**Biaxial strain in the (001) plane needed to reach a target density in HfC (rock salt)**

At which biaxial strain in the (001) plane does the density of HfC (rock salt) reach 13.14 g/cm³, within 0.03 g/cm³? This is answered here by calculations with PET-OMAD-S in UPET. Keep in mind that runs exist only for -1, 0, +1 and +2 %, so the answer must be one of these settings.

A first calculation at 0 % yields 12.91 g/cm³.

The value so far is too low. Since stretching a crystal usually lowers its density, the next setting to try is -1 %, which gives 13.13 g/cm³. This is close enough to 13.14 g/cm³ to stop, after two runs in total.